## Finding the biaxial strain in the (110) plane that gives BP (zinc blende) a desired volume per atom

The question addressed here is at which biaxial strain in the (110) plane the volume per atom of BP (zinc blende) reaches 11.929 Å³, within 0.020 Å³, and it is answered by PBE calculations in GPAW. Calculations are available only at -0.75, 0, +0.75 and +1.5 %, so the answer can be given only in terms of these settings.

At 0 %, the initial run produces 11.769 Å³. The value obtained so far is too low, and since stretching a crystal usually gives it more volume, the next run was placed at +0.75 %, which gave 11.925 Å³. This falls within the tolerance around the target of 11.929 Å³, so the search closes after two runs.